### Finding the right biaxial strain in the (0001) plane for a chosen minimum direct gap in GeBi2Te4 (R-3m)

The goal is a minimum direct gap of 0.40 eV for GeBi2Te4 (R-3m), give or take 0.01 eV. The question is what biaxial strain in the (0001) plane gets there. We use LDA calculations in CP2K 2026.2 to find out. Runs were possible at a fixed set of settings only. These were -1, 0, +1 and +2 %.

At 0 %, the calculation gives 0.42 eV. That is too high. One run does not show which way to go, so we try +2 %. It gives 0.33 eV. The runs at 0 % and +2 % bracket the target. The next run is at +1 %, between them. The result is 0.37 eV. The search ends without a match. The target of 0.40 eV lies between the results for 0 % and +1 %, two neighbouring settings. Neither result is within the tolerance. The closest is 0 %, with 0.42 eV. A straight line between the two results reaches the target at about +0.4 %.